We searched for the thickness of a film with (001) faces at which the mean nearest-neighbour distance of Ti2N (rutile) equals 2.020 Å to within 0.003 Å. All runs used PBE as implemented in the unnamed plane-wave code. The accessible settings are restricted to 4.6, 6.1, 7.6 and 9.1 Å.

At 7.6 Å, the first calculation gave 2.007 Å. Since one run alone gives no direction and the value was too low, a second run followed at 4.6 Å. It yielded 1.965 Å. The direction of the last step was wrong. A run on the other side, at 9.1 Å, gave 2.019 Å. This meets the tolerance. In total, the search required three runs.